**Share of Ni replaced by Co as a control on the lattice parameter a of Ta2Ni (I4/mcm)**

The task is to find the share of Ni replaced by Co at which the lattice parameter a of Ta2Ni (I4/mcm) reaches 6.1379 Å, within 0.0004 Å, using EAM calculations in LAMMPS. Runs are possible at 0, 6.25, 12.5 and 25 % only, so the answer has to be one of these settings.

With the setting at 12.5 %, the first result is 6.1421 Å. A second run at 25 % is needed, because the value is too high and one point alone does not show the direction. It gives 6.1460 Å. The last step went the wrong way, so the next run is at 6.25 %, on the other side. It gives 6.1399 Å. A straight line through the last two runs reaches the target at about 0.1 %. The nearest available setting is 0 %, which gives 6.1377 Å. The run at 0 % gives 6.1377 Å, which meets the target of 6.1379 Å, after four runs in all.